Which of these 10 films with (001) faces has a work function of 3.973 eV, to within 0.040 eV? To find out, we calculate the work function for one candidate at a time, using PBEsol in GPAW 26.7.0. Earlier calculations give us the mean nearest-neighbour distance of every candidate. These values are collected in the following table.

| candidate | crystal structure | film | mean nearest-neighbour distance (Å) |
|---|---|---|---|
| Nb2WMo2(001) | C2/m | 8.2 Å | 2.615 |
| PtSi(001) | Pnma | 11.9 Å | 2.410 |
| ScGe(001) | Cmcm | 11.2 Å | 2.649 |
| Ni(001) | fcc | 8.7 Å | 2.417 |
| CoAs2(001) | P2_1/c | 10.6 Å | 2.274 |
| YP(001) | rock salt | 8.4 Å | 2.760 |
| Al4Cu(001) | I4/m | 3.9 Å | 2.572 |
| WGe2(001) | I4/mmm | 12.3 Å | 2.676 |
| Rb2AgCl3(001) | – | 8 Å, Rb at the surface | 2.782 |
| PdPtTe4(001) | P2_1/c | 13.3 Å | 2.685 |

Let us use what is already known about films with (001) faces. For these crystals, earlier results show that a larger mean nearest-neighbour distance mostly comes with a smaller work function, and this helps us decide which candidate to try.

We begin the search with Al4Cu(001). The result is 4.363 eV. Since the value exceeds the target, the next candidate should have a larger mean nearest-neighbour distance. The calculation for Nb2WMo2(001), whose mean nearest-neighbour distance is 2.615 Å, gives 3.947 eV. This lies close enough to 3.973 eV, so the search ends with this crystal after two runs.